The aim was to find which of 8 crystals of the CdI2 type has an elastic constant C13 of 96 GPa, within 3 GPa. Candidates were calculated one after another using PET-OMat-S in UPET.

The following table reports, for each candidate, the volume per atom obtained in earlier calculations.

| candidate | volume per atom (Å³) |
|---|---|
| LiAu2 | 16.5 |
| Ta2B | 14.6 |
| VFe2 | 11.5 |
| LiAg2 | 16.9 |
| Ag2O | 14.7 |
| Co2Cu | 11.2 |
| LiCu2 | 12.2 |
| SrSi2 | 23.6 |

Earlier results for crystals of the CdI2 type show that those with a larger volume per atom mostly have a lower elastic constant C13. This trend guides the choice of candidates.

For the first candidate, LiAu2, the elastic constant C13 came out as 54 GPa. Since the value was below the target, we chose a crystal with a smaller volume per atom. The choice was VFe2, at 11.5 Å³, which gave 85 GPa. The last result fell short of the target. We therefore moved to a smaller volume per atom and calculated Co2Cu (11.2 Å³), obtaining 94 GPa. It is therefore the crystal that was looked for. The search required three runs.